# Tuning the volume per atom of BaSi (Cmcm) by biaxial strain in the (001) plane

This workflow looks for the biaxial strain in the (001) plane that brings the volume per atom of BaSi (Cmcm) to 32.3 Å³, allowing a deviation of 0.1 Å³, and answers the question with SevenNet-0 calculations in SevenNet. The available settings are -1.5, 0, +1.5 and +3 %, and runs at any other setting are not possible.

The first run, at 0 %, gives 31.8 Å³. The latest result is too low. The next setting is taken from the side indicated by the fact that stretching a crystal usually gives it more volume, so the search proceeds to +3 %, where the value is 32.9 Å³. From the last two points, a linear estimate places the target at roughly +1.4 %. The run at +1.5 %, the closest setting on offer, returns 32.3 Å³. This meets the target within the allowed tolerance, and the search ends with three runs in total.